The search covers 10 silicon vacancies. Its aim is a defect formation energy of 0.90 eV, within 0.20 eV. Each step is one calculation with PBE in the unnamed plane-wave code. The following table shows the outward shift of the neighbours for each candidate. The values come from earlier calculations.

```
candidate   crystal structure                                                           defect  mean outward shift of neighbours (Å)
ZrTi3Si4               Cmc2_1                       Si vacancy (site 2 of 3), cell of 31 atoms                                  0.00
CoNiSi4                  Imma             Si vacancy (next to 1 Co and 3 Ni), cell of 23 atoms                                  0.02
LiRh2Si2               P4/mbm                                     Si vacancy, cell of 29 atoms                                 −0.08
SiC                  wurtzite                                     Si vacancy, cell of 47 atoms                                  0.17
SiGe5Sn2                  R3m                                     Si vacancy, cell of 31 atoms                                 −0.47
W2MoSi6                  Fmmm        Si vacancy (next to 3 Mo, 5 Si and 2 W), cell of 26 atoms                                  0.00
Si7Sn                    Pmm2                       Si vacancy (site 3 of 5), cell of 31 atoms                                 −0.03
W2MoSi4Ge2               Imm2  Si vacancy (next to 4 Ge, 1 Mo, 1 Si and 4 W), cell of 26 atoms                                 −0.02
ScNbSi2                Pmc2_1       Si vacancy (next to 3 Nb, 4 Sc and 2 Si), cell of 31 atoms                                 −0.03
Si6GeSnC6                 R3m                       Si vacancy (site 3 of 6), cell of 41 atoms                                  0.36
```

Earlier results for silicon vacancies show a trend. Those with a larger outward shift of the neighbours mostly have a higher defect formation energy. This guides the choice of candidate.

For the Si vacancy in Si6GeSnC6, the first candidate, the defect formation energy is 5.96 eV. This is above the target. The next candidate should have a smaller outward shift of the neighbours. The choice is the Si vacancy in LiRh2Si2 (−0.08 Å), which gives 1.04 eV. The crystal matches the target within the tolerance. No further candidates are needed.